Here we want to know what biaxial strain in the (001) plane brings the minimum direct gap of K2NbSbO6 (P4/mmm) to 2.053 eV, within a tolerance of 0.020 eV. Each step is a calculation with r2SCAN using VASP 6.6.1. For the geometry, the structures were taken as relaxed earlier with PBEsol. You cannot pick any value you like here. Runs are possible at -2.4, -1.6, -0.8 and 0 %, and at no other settings.

The first calculation, at 0 %, gives 1.765 eV. At this point the search has one direction open: the first run used an end setting and its value was too low. So -1.6 % is next, and it gives 2.054 eV. We are now within the tolerance, which ends the search after two runs.